Which of these 12 crystals that contain copper has a Young's modulus of 87 GPa, within 7 GPa? I answered this with PET-OMat-S calculations in UPET, one candidate after another. From earlier calculations I already have the volume per atom for every candidate, listed below.

```
candidate          volume per atom (Å³)
CuPdO2 (R-3m)                     11.43
Ni3Cu3Si2 (Pmm2)                  11.27
Mg4Cu4Se3S5 (R3m)                 21.54
Co2NiCu (I4/mmm)                  11.08
TiAl2CoCu2 (Amm2)                 13.22
Co3Cu (Cmmm)                      11.09
NiCu2Ir (P3m1)                    12.55
CoCu (R-3m)                       11.31
AlNiCu2 (Cmmm)                    12.13
In5Cu3 (Pm)                       20.69
CoNi2Cu4Pt (P4mm)                 11.91
CoCuSb4 (Fdd2)                    22.10
```

Earlier results for crystals that contain copper show that those with a larger volume per atom mostly have a lower Young's modulus. I use this to guide the choice. The first run, on Co2NiCu, gives 191 GPa. That is too high, so I take a crystal with a larger volume per atom: In5Cu3, with 20.69 Å³. It gives 25 GPa. Too low, so I move to a smaller volume per atom and pick TiAl2CoCu2 (13.22 Å³). The result is 91 GPa. So this is the one, found after three runs.